**Which of the crystals of space group Pm-3m has the volume per atom we want?**

Calculations with PBE in VASP are made one candidate at a time, to find which of 11 crystals of space group Pm-3m has a volume per atom of 13.6 Å³, within 2.0 Å³.

Known values of mean atomic mass for all candidates are collected below.

| candidate | mean atomic mass (u) |
|---|---|
| Y4C3 | 55.95 |
| Ti4C3 | 32.50 |
| Ga3N2 | 47.44 |
| SiSe4 | 68.79 |
| Li3TeH | 29.89 |
| MgTi3O4 | 28.99 |
| Lu4Pd | 161.26 |
| Ba3Pb2 | 165.28 |
| In3WTe | 131.18 |
| Rb3NaH | 56.08 |
| Rb3RhW | 108.63 |

A useful pattern holds for crystals of space group Pm-3m in earlier results: a higher mean atomic mass mostly comes with a larger volume per atom.

The first candidate is Ti4C3, and its volume per atom comes out as 11.4 Å³. Since the value is below the target, Ga3N2 follows, its mean atomic mass of 47.44 u being higher. It returns 14.6 Å³. This crystal fits, and the search ends here.